**Searching crystals that contain lanthanum for a crystal with a given maximum atomic spin moment**

Which of 10 crystals that contain lanthanum has a maximum atomic spin moment of 0.83 μB, within 0.10 μB? We calculate the maximum atomic spin moment one candidate at a time with PBE in SIESTA 5.4.2. The table shows the volume per atom of every candidate, taken from earlier calculations.

```json
[
  {"candidate": "La2AlRuO6", "structure": "P4/mmm", "volume per atom (Å³)": 11.948},
  {"candidate": "LaFePtSn2", "structure": "I-4m2", "volume per atom (Å³)": 23.230},
  {"candidate": "KLaCrO4", "structure": "I4mm", "volume per atom (Å³)": 13.380},
  {"candidate": "LaTiO3", "structure": "P3m1", "volume per atom (Å³)": 13.548},
  {"candidate": "LaRu3Sn2", "structure": "P6/mmm", "volume per atom (Å³)": 20.609},
  {"candidate": "KLaCrO4", "structure": "Cmmm", "volume per atom (Å³)": 13.458},
  {"candidate": "BaLaMn2Sb4", "structure": "I4mm", "volume per atom (Å³)": 28.625},
  {"candidate": "NaLaRu2O6", "structure": "I-42m", "volume per atom (Å³)": 11.997},
  {"candidate": "LaCrSb3", "structure": "Pbcm", "volume per atom (Å³)": 26.569},
  {"candidate": "La2AlNiO6", "structure": "R-3", "volume per atom (Å³)": 11.449}
]
```

The search relies on earlier results for crystals that contain lanthanum, in which a larger volume per atom mostly comes with a larger maximum atomic spin moment.

For NaLaRu2O6, the first candidate, we get 0.95 μB. We are above the target and move to a smaller volume per atom: La2AlNiO6, at 11.449 Å³, yields 0.80 μB. This crystal meets the criterion, and the search closes.